# Screening films with (001) faces for a chosen ionisation energy

In this example we search 9 films with (001) faces for an ionisation energy of 9.601 eV, allowing 0.200 eV, and we calculate the ionisation energy of one candidate at a time with HSE06@PBE in GPAW 26.7.0. The geometries entering these calculations come from a prior relaxation with PBEsol.

From earlier calculations we already know the band gap of each candidate, as listed in the following table.

| candidate | crystal structure | film | band gap (eV) |
|---|---|---|---|
| MgTa2O6(001) | P4_2/mnm | 9.2 Å | 4.6 |
| MgSn2O5(001) | Cmcm | 15.3 Å | 2.7 |
| SnS2(001) | Fd-3m | 10.4 Å | 1.8 |
| SiGeO4(001) | P2_1/c | 4.7 Å | 6.3 |
| Si(001) | C2/m | 17.3 Å, H-capped | 1.4 |
| PbSe(001) | rock salt | 18.3 Å | 1.0 |
| Hf3Ge2O10(001) | – | 8 Å, Ge at the surface | 4.3 |
| ZrSO(001) | P2_13 | 11.4 Å | 3.2 |
| NaLaO2(001) | I4_1/amd | 11.4 Å | 3.3 |

Our choice is guided by earlier results for films with (001) faces, in which a larger band gap mostly went along with a higher ionisation energy.

We start with PbSe(001), whose ionisation energy comes out as 4.630 eV. Since the value is too low, the search turns to a larger band gap, choosing MgTa2O6(001) (4.6 eV). It gives 8.874 eV. To raise the result, a candidate with a larger band gap is selected: SiGeO4(001) (6.3 eV), giving 9.588 eV. The result lies close enough to the target of 9.601 eV, and this crystal is therefore the one sought.